The aim is to find, among 10 crystals that contain hafnium, a crystal whose band gap is 2.95 eV to within 0.20 eV. Candidates are calculated one after another using r2SCAN in VASP.

Earlier calculations provide the mean nearest-neighbour distance for every candidate, as given in the following table.

```
candidate          mean nearest-neighbour distance (Å)
HfTi5Si6 (Pmmm)                                   2.63
KHf2FeO6 (Amm2)                                   2.06
HfGa2 (P6/mmm)                                    2.55
HfNi (Cmcm)                                       2.62
KHfPBr2 (P-6m2)                                   2.73
HfSiGe2O8 (Cmmm)                                  1.86
HfTiGe2O6 (Fm-3m)                                 2.11
HfSi2GeS8 (P3m1)                                  2.14
MgHfAl2O6 (R32)                                   1.90
HfO2 (Pnma)                                       2.13
```

Previous calculations on crystals that contain hafnium show that a smaller band gap is mostly found together with a larger mean nearest-neighbour distance. The next candidate is chosen with this in mind. Calculation begins with HfSi2GeS8, which gives 0.00 eV. The last value being too low, HfSiGe2O8 follows, with a smaller mean nearest-neighbour distance of 1.86 Å. It returns 3.00 eV. This crystal therefore meets the requirement, and the search concludes after two runs.